**Screening crystals of three elements by band gap**

Here the goal is a band gap of 3.97 eV, to within 0.20 eV, among 11 crystals of three elements. I did the calculations one by one with G0W0@LDA in ABINIT. All geometries had been relaxed with PBE before I ran these calculations.

These are the candidates and their mean atomic mass, which I already had.

```
candidate         structure  mean atomic mass (u)
LiTaO3     cubic perovskite                 47.18
NaLiO              P6_3/mmc                 15.31
Al2SbAs                P3m1                 62.66
Cd2SeS                P-4m2                 83.96
KNbO3                   R3m                 36.00
YHF2                 P4/mmm                 31.98
LiNbO3                  R3m                 29.57
LiGaC              P6_3/mmc                 29.56
SrSnO3     cubic perovskite                 50.87
ZrHfSe4               P-4m2                 97.60
GaAlAs2                P3m1                 61.64
```

For crystals of three elements, earlier results show that those with a higher mean atomic mass mostly have a smaller band gap, so I used that to guide the choice.

For LiNbO3, my first candidate, the band gap is 4.56 eV.

With the value too high, the next candidate is KNbO3, with a higher mean atomic mass (36.00 u). It yields 4.04 eV.

That matches 3.97 eV, so this is the crystal I was after, found in two runs.